**Selecting among crystals that contain indium by band gap**

We look among 9 crystals that contain indium for one with a band gap of 0.92 eV, to within 0.04 eV. Each candidate is calculated separately with PBEsol in the unnamed plane-wave code.

The mean nearest-neighbour distances of the candidates, known from earlier calculations, are as follows:

\begin{tabular}{lrr}
\hline
candidate & structure & mean nearest-neighbour distance (Å) \\
\hline
InAgS2 & I-42d & 2.4859 \\
InCuSe2 & P-4m2 & 2.4506 \\
In2BSb3 & P-3m1 & 2.8897 \\
Al3InP4 & I-42m & 2.3870 \\
Li3InCo2O6 & C2/m & 1.9650 \\
Al2GaInBP5 & R3m & 2.2668 \\
In2Ni2SnSb & P-4m2 & 2.6615 \\
InNi2PO6 & R3 & 1.8243 \\
Al2Ga2InAs5 & Imm2 & 2.4750 \\
\hline
\end{tabular}

Among crystals that contain indium, a larger mean nearest-neighbour distance has mostly gone with a smaller band gap in earlier results, and this guides which candidate to try next.

We start with Al2GaInBP5. It gives 0.16 eV.

The result falls short, so we pick InNi2PO6, with a smaller mean nearest-neighbour distance of 1.8243 Å. Its result is 0.95 eV.

That result is within the tolerance, so this crystal is the one sought.